Finding a crystal with a given mean nearest-neighbour distance among crystals of space group Pm that contain selenium

The question is which of 13 crystals of space group Pm that contain selenium has a mean nearest-neighbour distance of 2.60 Å within 0.01 Å. To answer it, we calculate the mean nearest-neighbour distance with MACE-MPA-0+D3(BJ) in MACE, taking the candidates one by one.

To steer the search we use the mean atomic mass, which is already known for every candidate, as shown in the table below.

```
candidate	mean atomic mass (u)
Mo4Te6SeS	105.0
Zr3TiSe2O6	48.0
HfPtSe3S	107.1
ZrHfTi2Se8	83.1
Zn2CdHgSeS3	77.4
Cd8Te5Se3	110.9
Al2Ga6Te3Se3S2	72.3
GaIn3Se4	91.3
MgZnCd2Se4	78.8
W4Se7S	110.0
Bi4Sb4Te5SeS6	111.6
Al6Ga2Te3Se5	67.4
Bi5Sb3Se12	117.9
```

Our choice is guided by earlier results for crystals of space group Pm that contain selenium, in which a higher mean atomic mass mostly went along with a larger mean nearest-neighbour distance. The search opens with Bi5Sb3Se12, whose calculated mean nearest-neighbour distance is 2.76 Å. This is too high, so a crystal with a lower mean atomic mass is chosen next: Mo4Te6SeS, with a mean atomic mass of 105.0 u. It gives 2.62 Å. Since the result is too high, GaIn3Se4 comes next. Its mean atomic mass of 91.3 u is lower. The calculation gives 2.60 Å. This crystal thus meets the target of 2.60 Å within the tolerance, and the search is complete after three runs.